# Candidates among crystals that contain nickel for a required maximum zone-centre phonon frequency without LO shift

Calculations with PBEsol in the unnamed plane-wave code were performed for one candidate at a time, in order to identify among 12 crystals that contain nickel one whose maximum zone-centre phonon frequency without LO shift is 407.7 cm⁻¹, within 10.0 cm⁻¹. The mean nearest-neighbour distance of each candidate, as known from earlier calculations, is listed in the following table.

| candidate | structure | mean nearest-neighbour distance (Å) |
|---|---|---|
| TiNi4GeO8 | F-43m | 1.88 |
| TaNiGe | P6_3mc | 2.46 |
| NiCuPdSn | Pmmm | 2.65 |
| Ti2Al2NiCu2Pt | P-4m2 | 2.57 |
| NiPt | P4/mmm | 2.60 |
| MnFeNi5Pt | Pmmm | 2.47 |
| Al3NiPtRh | P4mm | 2.54 |
| Ni2SeS | P-6m2 | 2.39 |
| NiPdSi | Amm2 | 2.34 |
| MgNiO2 | R-3m | 2.09 |
| Ga2Ni | P-3m1 | 2.45 |
| InNiCu2 | F-43m | 2.58 |

Among crystals that contain nickel, a larger mean nearest-neighbour distance has been found in earlier results to go mostly with a lower maximum zone-centre phonon frequency without LO shift, and the choice of candidates was guided accordingly.

For TiNi4GeO8, the first candidate, the calculation gave 712.4 cm⁻¹.

The target having been exceeded, NiPdSi was chosen for its larger mean nearest-neighbour distance of 2.34 Å. Its calculation gave 413.2 cm⁻¹.

Since the result corresponds to the target of 407.7 cm⁻¹, this crystal was taken as the one sought.